Question: at what share of Ga replaced by Ta is the lattice parameter a of GaSb (zinc blende) equal to 6.133 Å, within 0.002 Å? Method: r2SCAN calculations with the unnamed plane-wave code. The choice is limited to 0, 3.7, 6.25 and 12.5 %, the only settings at which runs can be made.

Start with 3.7 %: the result is 6.144 Å.
This is above the target, but one point does not give a direction. A second run at 12.5 % gives 6.178 Å.
A linear estimate from the last two runs points to about 0.9 %, so we run at 0 %, the closest setting, and get 6.132 Å.
This meets the target within the tolerance, and the search ends.